Searching among crystals that contain indium for a chosen bulk modulus

This section asks which of 12 crystals that contain indium reaches a bulk modulus of 43 GPa, to within 6 GPa. Candidates are calculated one by one with PBEsol in the unnamed code. The table below lists the formation energy for each candidate. The values come from earlier calculations.

| candidate | structure | formation energy (eV/atom) |
|---|---|---|
| In3BiS6 | P2_1/m | -0.536 |
| Al2GaIn3N6 | Cm | -0.481 |
| In2CuRh | P4/mmm | -0.162 |
| SrIn2Ag | P4/mmm | -0.266 |
| LiInTe2 | R-3m | -0.515 |
| In5AsP4 | Imm2 | -0.204 |
| AlGaInSb3 | P3m1 | -0.087 |
| In5AsP4 | I-4 | -0.205 |
| YSc3InN5 | Imm2 | -1.527 |
| YScInN3 | I4mm | -1.188 |
| AlGaInN3 | Cm | -0.648 |
| TaNbIn2O8 | P2 | -2.360 |

For crystals that contain indium, earlier results link formation energy and bulk modulus. Those with a higher formation energy mostly have a lower bulk modulus. This relation guides the choice. The first candidate is In5AsP4 (Imm2). Its bulk modulus comes out as 64 GPa. Since the result is too high, AlGaInSb3 is chosen next for its higher formation energy of -0.087 eV/atom. It yields 49 GPa. The target was 43 GPa, and this result lies within the tolerance. This crystal is therefore the one that was sought.